Search over 15 crystals that contain lanthanum. Target formation energy: −2.23 eV/atom within 0.10 eV/atom. Each candidate is a separate PBEsol calculation in VASP 6.6.1.

The following table gives the volume per atom of each candidate. All values come from earlier calculations.

| candidate | structure | volume per atom (Å³) |
|---|---|---|
| LaTi2FeO6 | I-42m | 11.02 |
| Cs2KLa3S6 | C2/m | 30.66 |
| LaIn2SbO6 | P-3m1 | 15.02 |
| LaNbPb2O6 | Pmm2 | 17.15 |
| LaPd3 | Cu3Au type | 17.87 |
| La2InSi | Amm2 | 28.16 |
| La3YO6 | P3m1 | 15.28 |
| LaZnGa | P-6m2 | 22.33 |
| LaAlPb | I4_1md | 27.19 |
| La4CuPtO8 | Cmmm | 14.33 |
| NaLaTa2O6 | Fm-3m | 12.72 |
| LaLuB6C6 | R3m | 9.57 |
| LiLa3 | Cu3Au type | 31.18 |
| LaAlO3 | P2_1/m | 13.87 |
| Ba2La2CdO6 | I4/mmm | 18.29 |

Guide for this search: among crystals that contain lanthanum, those with a larger volume per atom mostly have a higher formation energy. This comes from earlier results.

First: NaLaTa2O6. Result: −2.85 eV/atom.

The result is below the target. LaNbPb2O6 has a larger volume per atom (17.15 Å³) and is tried next. It gives −2.26 eV/atom.

The target was −2.23 eV/atom. This crystal meets it. No further candidates are needed.